We want to know at which strain along [001] under uniaxial stress the mean nearest-neighbour distance of Cu3Au (Cu3Au type) comes to 2.622 Å, allowing 0.001 Å either way. PBEsol calculations in GPAW 26.7.0 will tell us. Keep in mind that runs exist for 0, +0.5, +1 and +1.5 % only.

The calculation at 0 % comes out at 2.638 Å. Our first run sat at the end of the range of settings, and its value came out too high. Only settings on one side remain, so we try +1 % next, which gives 2.627 Å. A linear estimate based on the last two runs points to about +1.45 %. We take the nearest available setting, +1.5 %, which gives 2.622 Å. This is within the tolerance, so the search ends here.